This search aimed to find, among 12 crystals that contain oxygen, one whose mean nearest-neighbour distance came within 0.030 Å of 1.687 Å. Each candidate was calculated in turn with r2SCAN+D3(BJ) using VASP 6.6.1.

The table below gives the mean atomic mass of every candidate, which was known beforehand.

```json
[
  {"candidate": "Bi4Te4SO", "structure": "P2/m", "mean atomic mass (u)": 139.44},
  {"candidate": "SnO", "structure": "P4/nmm", "mean atomic mass (u)": 67.35},
  {"candidate": "CuO2", "structure": "R-3m", "mean atomic mass (u)": 31.85},
  {"candidate": "Te2H3C4NO", "structure": "P-1", "mean atomic mass (u)": 30.57},
  {"candidate": "HgO", "structure": "rock salt", "mean atomic mass (u)": 108.29},
  {"candidate": "CdCu2SnO4", "structure": "I4mm", "mean atomic mass (u)": 52.78},
  {"candidate": "MgZn3O4", "structure": "Amm2", "mean atomic mass (u)": 35.56},
  {"candidate": "ZnCd2SnO4", "structure": "Pm", "mean atomic mass (u)": 59.11},
  {"candidate": "RuO4", "structure": "P-43n", "mean atomic mass (u)": 33.01},
  {"candidate": "CaSbAsO6", "structure": "P312", "mean atomic mass (u)": 36.97},
  {"candidate": "CuSiO3", "structure": "Pmma", "mean atomic mass (u)": 27.93},
  {"candidate": "ScAgO2", "structure": "P4/mmm", "mean atomic mass (u)": 46.21}
]
```

The choice was guided by earlier results for crystals that contain oxygen, in which a higher mean atomic mass mostly went with a larger mean nearest-neighbour distance.

First, CuO2 was calculated, with a result of 1.919 Å.

The result was too high. A candidate with a lower mean atomic mass was therefore chosen, CuSiO3 at 27.93 u, and it gave 1.685 Å.

It was thus the crystal the search had aimed at, and no further candidates were examined.